# Finding the pressure that gives HfB2 (P6/mmm) a chosen product of resistivity and mean free path

The question here is at which pressure the product of resistivity and mean free path of HfB2 (P6/mmm) reaches 21.13 ×10⁻¹⁶ Ω m², within 0.03 ×10⁻¹⁶ Ω m². I answered it with PBEsol calculations in VASP. Results can be computed for 0, 4, 8, 12 and 16 GPa, but not for any other setting.

I started at 12 GPa. This gives 21.00 ×10⁻¹⁶ Ω m². This value is too low. One run does not show which way to go. So a second run is made at 4 GPa. It gives 21.33 ×10⁻¹⁶ Ω m². A linear estimate from the last two runs puts the target near 8.8 GPa. The closest setting I can use is 8 GPa. The result there is 21.15 ×10⁻¹⁶ Ω m². The target of 21.13 ×10⁻¹⁶ Ω m² is met within the tolerance. The search took three runs.